## Searching among crystals of space group Imm2 that contain phosphorus for a target density

Which of 12 crystals of space group Imm2 that contain phosphorus has a density of 3.07 g/cm³, within 0.07 g/cm³, is settled here by calculating the candidates one after another with GFN1-xTB in tblite.

Each candidate's mean atomic mass is known in advance, as the following table shows.

| candidate | mean atomic mass (u) |
|---|---|
| B5P3N2 | 17.50 |
| In7As3P3N | 81.10 |
| AlGa2InAsP3 | 56.14 |
| Al2Ga3As2P3 | 50.59 |
| Al3GaInP5 | 42.04 |
| Al4GaAs2P3 | 42.04 |
| Al5AsP3N | 31.68 |
| Ga2InAsP2 | 65.19 |
| Ga5AsP4 | 54.74 |
| AlGa2As2P | 57.87 |
| Al3In2As3P2 | 59.73 |
| Al5B2P7 | 26.67 |

The choice of the next candidate draws on earlier results for crystals of space group Imm2 that contain phosphorus: there, a higher mean atomic mass mostly accompanies a higher density.

Starting with Al5B2P7, the calculation gives 2.38 g/cm³.

Too low a result points to a higher mean atomic mass, and Al3GaInP5, at 42.04 u, is calculated next, yielding 3.10 g/cm³.

With this result inside the tolerance, the search among crystals ends after two runs.